Calculations with PET-OMAD-S in UPET 0.3.1 are used, one candidate at a time, to find which of 11 crystals that contain tungsten reaches a Young's modulus of 429 GPa, allowing 10 GPa. Earlier calculations give the formation energy of each candidate, as listed in the table below.

| candidate | structure | formation energy (eV/atom) |
|---|---|---|
| TaW2Mo | F-43m | -0.0946 |
| TaWMo10 | I4/mmm | -0.0411 |
| TaWMo2N4 | Pmm2 | -0.7031 |
| Ta3WC2N2 | Cm | -0.7955 |
| Ta2NbAl2W3 | C2 | -0.1001 |
| V3WSi2 | Fmm2 | -0.4437 |
| NbWSi4 | P4/mmm | -0.5085 |
| Ta4NbWC2N4 | Imm2 | -0.9058 |
| W2Ge3 | I4/mmm | 0.1327 |
| V2W2B3C | Cm | -0.4994 |
| Ti2Pd3WGe3 | Amm2 | -0.5099 |

Earlier results for crystals that contain tungsten point to a tendency for the Young's modulus to be lower when the formation energy is higher, and the search makes use of this.

The search opens with Ta2NbAl2W3, for which the result is 236 GPa. The value is too low, which points to a lower formation energy. The next choice, TaWMo2N4 at -0.7031 eV/atom, yields 384 GPa. Following a straight line through the last two results, the target should lie at a formation energy of about -0.8864 eV/atom. The nearest candidate still available is Ta4NbWC2N4, with -0.9058 eV/atom, and it gives 436 GPa. This meets the target of 429 GPa within the tolerance, so this crystal is the match, after three runs.